Among 11 crystals that contain sulfur, one with a band gap of 1.2 eV, within 0.1 eV, is sought. Candidates are calculated one at a time with PBE+D3(BJ) in SIESTA. Known values of volume per atom from earlier calculations:

| candidate | volume per atom (Å³) |
|---|---|
| Hg6Te4SeS (C222) | 32.64 |
| Cd2HgSeS2 (P3m1) | 26.74 |
| AlGaInSe2S (Cm) | 25.27 |
| Hg4Te3S (I-42m) | 31.60 |
| In2SeS (R3m) | 28.06 |
| CaZn6CdS8 (P-42m) | 21.67 |
| Se2S (C2) | 24.40 |
| Cd6Te4SeS (C222) | 32.03 |
| Zn6Te4SeS (C222) | 26.35 |
| Mg4CdS5 (R3m) | 23.33 |
| Mg2SeS (P3m1) | 24.53 |

In earlier results for crystals that contain sulfur, volume per atom and band gap mostly move in opposite directions, a larger volume per atom coming with lower values of band gap. The next candidate is chosen accordingly.

For Hg4Te3S, the first candidate, the band gap is 0.0 eV. The value is too low, so Cd2HgSeS2 is tried next for its smaller volume per atom of 26.74 Å³. It gives 0.2 eV. That is too low, so a crystal with a smaller volume per atom comes next: Mg4CdS5, with 23.33 Å³. It gives 2.4 eV. A linear estimate from the last two results points to a volume per atom of about 25.19 Å³. The nearest remaining candidate is AlGaInSe2S, at 25.27 Å³, which gives 1.1 eV. That meets the target of 1.2 eV, and the search stops after four runs.